This section shows how to search a set of 12 crystals that contain nitrogen for a band gap of 1.454 eV, within 0.200 eV. The band gap of each candidate is calculated in turn with GLLB-SC in GPAW 26.7.0. The geometry of each crystal was fixed in advance by a relaxation with PBE. Before we begin, we collect the known values of mean atomic mass for all candidates in a table.

| candidate | structure | mean atomic mass (u) |
|---|---|---|
| Zr3N4 | Fd-3m | 47.1 |
| Sc2BiN3 | Immm | 56.8 |
| ZrSi2N4 | Pm | 29.1 |
| SiGe4SnN8 | I-4 | 39.2 |
| AlN | zinc blende | 20.5 |
| AlGaBN3 | P3m1 | 24.9 |
| ScAl2N3 | Cm | 23.5 |
| ZrZn4Si2GeN8 | P1 | 37.1 |
| GaN | NiAs type | 41.9 |
| Zr5SiN8 | I-4 | 42.6 |
| Si3Ge3N8 | R3 | 29.6 |
| AlGa2N3 | Cm | 34.7 |

For crystals that contain nitrogen, earlier results suggest a simple rule: where the mean atomic mass is higher, the band gap is mostly smaller. We let this rule guide the search.

To begin with, we calculate ZrSi2N4 and find a band gap of 4.029 eV. We are above the target, so we look for a higher mean atomic mass. The choice falls on Zr3N4, with 47.1 u, which gives 2.081 eV. The last two results define a straight line, which reaches the target at a mean atomic mass of approximately 52.9 u. The remaining candidate nearest to this is Sc2BiN3, with 56.8 u, and it gives 1.428 eV. This crystal meets the target within the tolerance, which concludes the search.